The aim is to find the share of Pd replaced by Cu at which the heat capacity at 300 K of Pd (fcc) reaches 24.77 J/(K·mol of atoms) within 0.05 J/(K·mol of atoms). Each run uses PBEsol in VASP. Only the settings 0, 25, 50, 75 and 100 % are available for calculation.

The search starts at 75 %, which gives 24.35 J/(K·mol of atoms). This is below the target. Since one run gives no direction, a second is made at 100 %. The result is 24.24 J/(K·mol of atoms). The last step went the wrong way. The next run is at 50 %, on the other side, and gives 24.67 J/(K·mol of atoms). The direction was right, but the step was short. At 0 %, further on, the result is 25.60 J/(K·mol of atoms). The target lies between the results at 0 % and 50 %. The next run is at 25 %, between the two, and gives 24.90 J/(K·mol of atoms). The search stops at the neighbouring settings 25 % and 50 %. The target of 24.77 J/(K·mol of atoms) lies between the two results. Neither of them is within the tolerance. We report 50 % as the closest, with 24.67 J/(K·mol of atoms). A straight-line estimate between the two gives about 39 %.